Which of these 12 crystals that contain selenium has a minimum direct gap of 3.00 eV, within 0.07 eV? We find out by calculating one candidate after another with B3LYP in VASP. All structures were first relaxed with PBEsol. The calculations here then started from them. Known beforehand, the mean atomic mass of the candidates:

```
candidate          mean atomic mass (u)
RbBiSe2 (R-3m)                    113.1
Zn2SeS (R3m)                       60.4
MgGaSe2I (P2/m)                    75.8
MgPb2Se3 (P-3m1)                  112.6
Zn4CdSe5 (R3m)                     76.9
Zn2SeS (P-4m2)                     60.4
CdPb3Se4 (R-3m)                   131.2
Pb5SeS4 (I-4m2)                   124.3
Mg2Zn2Te3Se (Pm)                   80.1
Mg2Zn3Se2S3 (R3m)                  49.9
ZnSe (wurtzite)                    72.2
BeSeO4 (I-4)                       25.3
```

For crystals that contain selenium, earlier results point one way: a higher mean atomic mass mostly comes with a smaller minimum direct gap. The choice of candidate follows this. The first crystal calculated is Zn4CdSe5. Result: 2.21 eV. Too low. So next a crystal with a lower mean atomic mass: Zn2SeS (R3m), whose mean atomic mass is 60.4 u. It gives 2.99 eV. This is the crystal that was sought, with a value matching 3.00 eV.